This brief records a search for the pressure that brings the volume per atom of InN (rock salt) to 12.492 Å³, to within 0.040 Å³, using PBE+rVV10L as implemented in VASP. The admissible settings are limited to 0, 3, 6 and 12 GPa.

Starting at 0 GPa, the value obtained is 12.909 Å³. At this stage the result is too high. It is known that pressure lowers the volume per atom. The search therefore moves to 6 GPa, where the value is 12.485 Å³. This meets the target within the tolerance. The search concludes after two runs. Interpolation between the calculated points gives about 5.90 GPa for a value of exactly 12.492 Å³.